### Finding a target band gap among crystals that contain nitrogen

The target is a band gap of 2.56 eV, with a tolerance of 0.10 eV. The candidates are 8 crystals that contain nitrogen. The band gap comes from PBE+D3(BJ) calculations in GPAW 26.7.0, one crystal at a time. All calculations start from structures that had been relaxed with PBE.

The mean atomic mass is available for all candidates before the search. The list follows.

| candidate | structure | mean atomic mass (u) |
|---|---|---|
| Al2GaN3 | Immm | 28 |
| ZnSiN2 | R3m | 30 |
| Ga3InAs3N | Pmm2 | 70 |
| In4PN3 | P-43m | 67 |
| Ga3InSbN3 | Pmm2 | 61 |
| NaNO3 | R-3c | 17 |
| Sr3SbN | Pm-3m | 80 |
| In3SbPN | P3m1 | 85 |

Among crystals that contain nitrogen, those with a higher mean atomic mass mostly have a smaller band gap. The search uses this as a guide.

The first candidate is NaNO3. Its band gap comes out at 3.01 eV.

Above the target. The search turns to Al2GaN3, whose mean atomic mass is 28 u, a higher value. Its result is 2.52 eV.

The search ends with this crystal, after two runs. Its result is within the tolerance.